Calculations with PBEsol in VASP are used to find the share of Te replaced by S at which the volume per atom of ZnTe (zinc blende) equals 25.82 Å³ to within 0.40 Å³. The search is confined to 0, 25, 50, 75 and 100 %, since runs are possible at these settings only.

Starting at 100 %, the result is 19.23 Å³. Setting 75 % was chosen next. The first run, at the end of the available range, had given a value below the target, which leaves only settings on one side. The run with 75 % gives 21.27 Å³. Fitting a straight line to the last two results puts the target near 19 %. A run at 25 %, the nearest available setting, yields 25.59 Å³. The search ends here, since the result is close enough to the target. Total: three runs.